Among 9 films with (001) faces, I looked for an ionisation energy of 7.309 eV to within 0.100 eV, calculating one candidate at a time with WC in SIESTA 5.4.2. The geometries were relaxed beforehand, using PBE. Before choosing, it helps to look at the band gap of the candidates, which earlier calculations have already supplied. The table below gathers them.

| candidate | crystal structure | film | band gap (eV) |
|---|---|---|---|
| In2WO6(001) | P4_2/mnm | 14.5 Å | 1.103 |
| ZnSnO3(001) | C2/m | 7.6 Å | 1.647 |
| Na4SnS4(001) | P-42_1c | 3.5 Å | 2.198 |
| K2Au2GeSe4(001) | Fddd | 11.8 Å | 1.498 |
| YN(001) | rock salt | 9.8 Å | 0.185 |
| SrCuO2(001) | Cmcm | 8.0 Å | 0.529 |
| CrO2(001) | P4_2/mnm | 4.4 Å | 0.591 |
| TiO2(001) | P2_1/c | 5.0 Å | 2.782 |
| Mg2ZnO3(001) | Immm | 9.1 Å | 1.460 |

Earlier results for films with (001) faces show that those with a larger band gap mostly have a higher ionisation energy, and I used this to guide my choice.

I began with Mg2ZnO3(001) and got 4.208 eV. Falling short of the target, I turned to a crystal with a larger band gap, Na4SnS4(001) at 2.198 eV. It gives 5.444 eV. The value is too low, so the next candidate has a larger band gap: TiO2(001), at 2.782 eV, giving 7.351 eV. That value is what I was looking for, so the search ends with this crystal.